**The band gap of crystals that contain silicon and the search for a specified value**

Among 10 crystals that contain silicon, one with a band gap within 0.20 eV of 0.90 eV is sought. Calculations are performed with TASK in GPAW 26.7.0 for a single candidate at a time. Prior to these calculations, all structures were relaxed with r2SCAN. The mean atomic mass of each candidate is already known and is listed below.

```
candidate,structure,mean atomic mass (u)
SiGe,Pmna,50.4
Si3SnO8,Cmmm,27.6
Si3Ge5,P3m1,55.9
Sc2Si2O7,C2/m,23.5
AlAgSiTe3Se,P1,89.2
Si5Sn2C,Cmm2,48.7
CaMgSi2P4,I-4,30.6
Si3Ge2,C2/m,45.9
HfSi2SnO8,Imm2,40.1
SiGeO4,Pnc2,27.5
```

Among crystals that contain silicon, a higher mean atomic mass has in earlier results mostly gone with a smaller band gap, and the selection is guided accordingly.

Si3Ge5 is calculated first. Its band gap is 0.69 eV. This is too low, so a crystal with a lower mean atomic mass is taken next. The choice is SiGe, with a mean atomic mass of 50.4 u, and it gives 0.97 eV. This result matches the target within the tolerance, so the crystal is the one being looked for. The search required two runs.